## A search among crystals that contain cadmium for a wanted value of formation energy

Which of the 11 crystals that contain cadmium has a formation energy within 0.070 eV/atom of −1.694 eV/atom? I calculated the candidates in turn with PBE, using VASP 6.6.1.

The mean atomic mass is already known for all candidates:

```json
[
  {"candidate": "Ca3CdC4O12", "structure": "P-1", "mean atomic mass (u)": 23.6},
  {"candidate": "ZnCdBi4O12", "structure": "Pm", "mean atomic mass (u)": 67.0},
  {"candidate": "CdSbS2Cl", "structure": "Pnma", "mean atomic mass (u)": 66.7},
  {"candidate": "Cd7Te6Se", "structure": "R-3m", "mean atomic mass (u)": 116.5},
  {"candidate": "Mg8ZnCdO10", "structure": "P2/m", "mean atomic mass (u)": 26.6},
  {"candidate": "Lu2CdS4", "structure": "spinel", "mean atomic mass (u)": 84.4},
  {"candidate": "La2CdSn", "structure": "Amm2", "mean atomic mass (u)": 127.2},
  {"candidate": "ZnAl2In2CdO8", "structure": "Imm2", "mean atomic mass (u)": 42.1},
  {"candidate": "ZrCd2", "structure": "I4/mmm", "mean atomic mass (u)": 105.3},
  {"candidate": "TlCdI3", "structure": "Cmcm", "mean atomic mass (u)": 139.5},
  {"candidate": "CdSn2Te2Se", "structure": "P2_1/m", "mean atomic mass (u)": 114.0}
]
```

Among crystals that contain cadmium, a higher mean atomic mass has generally gone together with a higher formation energy in earlier results. The selection here is guided accordingly. The first candidate is TlCdI3, with a calculated formation energy of −0.712 eV/atom. The value is too high. Moving to a lower mean atomic mass, the next candidate was Lu2CdS4, with 84.4 u, and it gave −1.674 eV/atom. This is the crystal in question, and the search ends after two runs.